Aim: among 10 crystals of space group C2, find one with an effective electron mass of 0.277 mₑ, within 0.020 mₑ. Candidates are calculated one by one with PBEsol in VASP.

Candidates and their band gap from prior calculations:

| candidate | band gap (eV) |
|---|---|
| Al2Ga4SbAs4P | 0.57 |
| Zn6Te2Se3S | 1.11 |
| MgZnAs2O7 | 2.40 |
| Cd2Ge2AsP3 | 0.53 |
| Si5SnC6 | 1.30 |
| Ta2Pb3O8 | 2.89 |
| MgCdAs2O7 | 2.23 |
| YHf2InO7 | 3.43 |
| Cd2AsP3 | 0.60 |
| MgHgAs2O7 | 1.55 |

Earlier results for crystals of space group C2 show that a larger band gap mostly goes with a larger effective electron mass. This guides the choice of the next candidate.

The first candidate, YHf2InO7, gives 0.552 mₑ. Since the value is above the target, MgZnAs2O7 follows, with its smaller band gap of 2.40 eV. It gives 0.337 mₑ. Straight-line estimate: band gap 2.11 eV. Next: MgCdAs2O7, at 2.23 eV. Result 0.333 mₑ. A smaller band gap should lower the result. Candidate Si5SnC6 (1.30 eV) gives 0.291 mₑ. The target was 0.277 mₑ, and this crystal meets it. Search stopped after four runs.